Calculations with AM05 in SIESTA were made one candidate at a time to find which of 12 crystals that contain aluminium had a Young's modulus of 90 GPa, with a tolerance of 9 GPa.

Values of the mean nearest-neighbour distance, known for each candidate from earlier work, are given in the table below.

| candidate | structure | mean nearest-neighbour distance (Å) |
|---|---|---|
| YAlN2 | R-3m | 2.21 |
| AlSb | wurtzite | 2.68 |
| AlCo | CsCl type | 2.45 |
| AlGaIn2As4 | P-42m | 2.53 |
| LiAl | Fd-3m | 2.74 |
| ScAlN2 | P4/mmm | 2.15 |
| AlB3P4 | P-43m | 2.06 |
| LiAlGe | half-Heusler | 2.59 |
| GaAlSb2 | P-4m2 | 2.67 |
| ZnAl4Cu | I422 | 2.55 |
| GaAlSb2 | R3m | 2.67 |
| LiAl5S8 | F-43m | 2.33 |

The selection was guided by earlier results for crystals that contain aluminium, in which the Young's modulus was mostly lower where the mean nearest-neighbour distance was larger. The search began with LiAl5S8, which gave 101 GPa. The value lay above the target. The next candidate therefore had a larger mean nearest-neighbour distance: AlCo, with 2.45 Å, which gave 301 GPa. Contrary to the rule of thumb, AlCo gave a value further from the target. The mean nearest-neighbour distance was thus not the only factor, and the search continued. Since the result was too high, the search moved to LiAl, a crystal with a larger mean nearest-neighbour distance of 2.74 Å. Its value was 94 GPa. With this, the crystal in question had been found, and the search concluded.